For AlIr (CsCl type), the share of Al replaced by Pb giving a lattice parameter a of 3.04 Å, with a tolerance of 0.01 Å, was searched for. The calculations were carried out at the HSE06 level using the unnamed code. The accessible settings are restricted to 0, 3.12, 6.25 and 12.5 %, and no runs are possible at any other value.

Initially, 3.12 % was used, and 3.00 Å was obtained. The first value lies below the target. To establish which way to proceed, a second run was carried out at 12.5 %. The result was 3.04 Å. The target of 3.04 Å is thus met within the tolerance, and the search is ended after two runs.